# How the Fermi velocity of Ti (fcc) responds to biaxial strain in the (110) plane

At which biaxial strain in the (110) plane does Ti (fcc) have a Fermi velocity of 3.36 ×10⁵ m/s, to within 0.02 ×10⁵ m/s? We address this with PBE calculations in VASP 6.6.1. The set of possible settings was limited to -3, -1.5, 0, +1.5 and +3 %.

Run one is at 0 %, with a result of 3.39 ×10⁵ m/s. The value exceeds the target. A second run at -1.5 % is needed to find the direction. It yields 3.45 ×10⁵ m/s.

The direction of the last step was wrong. A run at +1.5 %, on the other side, yields 3.31 ×10⁵ m/s. The settings 0 % and +1.5 % are neighbours, and their results bracket the target of 3.36 ×10⁵ m/s. Both results miss the tolerance. The closest result, 3.39 ×10⁵ m/s, comes from 0 %. Interpolating linearly between the two gives an estimate of about +0.6 %.